### Target minimum direct gap: a search among crystals of three elements

We are looking among 16 crystals of three elements for one with a minimum direct gap of 1.665 eV, give or take 0.100 eV. Candidates are calculated one by one with PBE in VASP. We already have the formation energy of every candidate from earlier calculations. The table sums it up.

| candidate | structure | formation energy (eV/atom) |
|---|---|---|
| K2NiF6 | Fm-3m | -2.22 |
| ScCoTe | half-Heusler | -0.79 |
| ZrHgN2 | R-3m | -0.29 |
| GaInO3 | R3c | -1.66 |
| Zn3P2O8 | C2/c | -1.95 |
| W3MoO12 | Pmm2 | -2.11 |
| CdSiO3 | Pmn2_1 | -1.87 |
| MgCd4Se5 | R3m | -0.75 |
| Al2Ga3As5 | Imm2 | -0.40 |
| BeHgS2 | R3m | -0.43 |
| InAlN2 | Pmn2_1 | -0.59 |
| KTaO3 | Cmcm | -2.49 |
| Al4As3P | P3m1 | -0.51 |
| SnSiO3 | cubic perovskite | -1.72 |
| Sc5InN6 | P2/m | -1.52 |
| HfSiO4 | P2_1 | -3.05 |

The choice is guided by earlier results for crystals of three elements, where a higher formation energy usually came with a smaller minimum direct gap.

Starting with ScCoTe, we get a minimum direct gap of 1.198 eV.

Below target, so on to Sc5InN6, where the formation energy is lower (-1.52 eV/atom). It gives 0.537 eV.

Against the rule of thumb, Sc5InN6 ends up further from the target. Formation energy is only part of the picture, so the search goes on. We fell short, so the next pick has a lower formation energy. That is K2NiF6, with -2.22 eV/atom, giving 1.677 eV.

This crystal fits the requirement, which wraps up the search after three runs.